We want to find the strain along [010] under uniaxial stress that brings the mean nearest-neighbour distance of CoRhAs (Pnma) to 2.349 Å, with a tolerance of 0.001 Å, using PBE calculations in VASP 6.6.1. Runs are available only at 0, +1.2, +2.4 and +3.6 %, and no intermediate settings may be used.

We begin at 0 % and obtain 2.360 Å. The value from the first run, made at an extreme setting, is too high. Because no setting lies further out on that side, the search must turn toward the others, and the next run, with +1.2 %, gives 2.354 Å.

A linear estimate from the last two points puts the target at roughly +2.2 %, so the next run is at +2.4 %, the nearest setting we can use. It yields 2.349 Å. This falls within the tolerance, and with it the search ends after three runs in all.

The runs discussed so far are gathered here, listed in the order in which they were performed.

| strain (%) | mean nearest-neighbour distance (Å) |
|---|---|
| 0 | 2.360 |
| 1.2 | 2.354 |
| 2.4 | 2.349 |